A search among films that contain phosphorus for a chosen electron affinity

Among 13 films that contain phosphorus, which one has an electron affinity of 3.241 eV to within 0.080 eV? We calculate the electron affinity with HSE06 in VASP 6.6.1, taking one candidate at a time. The atomic positions and cell shapes had already been relaxed with r2SCAN before the present calculations.

For each candidate, the band gap is already known from earlier calculations, and we list it below.

| candidate | crystal structure | film | band gap (eV) |
|---|---|---|---|
| Al4GaAsP4(11-20) | R3m | 5.8 Å | 1.10 |
| AlInP2(100) | Pmn2_1 | 8.0 Å | 2.67 |
| Al4Sb2AsP(010) | Cm | 8.3 Å | 1.59 |
| GaP(0001) | R-3m | 6.4 Å | 2.65 |
| In2AsP(11-20) | R3m | 10.6 Å | 1.53 |
| Al2PN(11-20) | R3m | 8.7 Å | 1.52 |
| Al2In2P3N(11-20) | P3m1 | 9.6 Å | 1.56 |
| Sr2Au2AsP(11-20) | P-6m2 | 8.8 Å | 1.02 |
| SrCaPCl(110) | P4/mmm | 6.1 Å | 2.02 |
| Al5SbAs2P2(010) | Imm2 | 4.0 Å | 2.07 |
| AlIn2SbP2(010) | Imm2 | 4.3 Å | 1.64 |
| B3AsP2(11-20) | P3m1 | 9.8 Å | 1.19 |
| ZnIn4P4S(11-20) | R3m | 8.2 Å | 2.01 |

For films that contain phosphorus, earlier results indicate that the electron affinity is mostly smaller where the band gap is larger. The choice of candidates follows this trend. Our first calculation is for Al4Sb2AsP(010), and the result is 3.946 eV. Since the value is too high, we choose Al5SbAs2P2(010), which has a larger band gap of 2.07 eV. The calculation yields 3.320 eV. The result agrees with the target within the tolerance, so the search ends with this crystal.